Target: density of states near the Fermi level of Zr (P6/mmm) equal to 1.403 states/eV per atom (tolerance 0.020 states/eV per atom). Varied: thickness of a film with (0001) faces. Method: PBE, VASP. Runs exist for 5.2, 8.4, 11.5 and 14.7 Å only. Other settings are not covered.

At 11.5 Å, the first calculation yields 1.232 states/eV per atom. Below target, direction unknown. Next run at 8.4 Å: 1.391 states/eV per atom. This value meets the target within the tolerance, and the search is finished after two runs.